Here it is shown how one of 9 crystals of four elements can be found with a formation energy within 0.0800 eV/atom of −0.5026 eV/atom. Each calculation is made with PBEsol in SIESTA and covers a single candidate. The table below gives the volume per atom for each candidate, as obtained in earlier calculations.

| candidate | volume per atom (Å³) |
|---|---|
| InGaZnO4 (Imma) | 11.698 |
| SnPb3Te2Se2 (C2/m) | 30.686 |
| SrRuSO2 (P4/mmm) | 15.041 |
| Mg4TeSe2S (Pm) | 27.206 |
| MgZnCdSe3 (P3m1) | 25.991 |
| Li2Cu2TeSe (P4mm) | 16.938 |
| Ca2TaBiO6 (I4/m) | 14.044 |
| WSiSn2O8 (R3m) | 27.206 |
| ZrHf2SnO8 (C2/m) | 10.907 |

In earlier results for crystals of four elements, crystals with a larger volume per atom mostly showed a higher formation energy. Candidates are therefore picked with this trend in mind. First, SrRuSO2 is calculated, and a value of −1.4696 eV/atom is found. A larger volume per atom should bring the value up, so MgZnCdSe3 is chosen, with 25.991 Å³. Its result is −0.7772 eV/atom. A straight line through the last two results puts the target at a volume per atom of about 30.334 Å³. Of the remaining candidates, SnPb3Te2Se2 comes nearest, with 30.686 Å³, and gives −0.4647 eV/atom. With this crystal the target is reached, so no further candidates need to be calculated.